Calculations with PET-MAD-S 1.6 in UPET are used to find the pressure at which the density of ScP2S4I (P4/mmm) comes to 3.139 g/cm³, within 0.010 g/cm³. Runs are possible at 0, 1.5, 3, 4.5 and 6 GPa, and not at any setting in between.

Starting at 0 GPa, the calculation gives 3.062 g/cm³. It is known that pressure raises the density. As the value obtained so far is too low, the search moves to 3 GPa, and the result there is 3.208 g/cm³. The last two results, joined by a straight line, reach the target at about 1.6 GPa. A run at 1.5 GPa, the nearest setting, gives 3.138 g/cm³. The target, 3.139 g/cm³, is reached within the tolerance, so the search ends.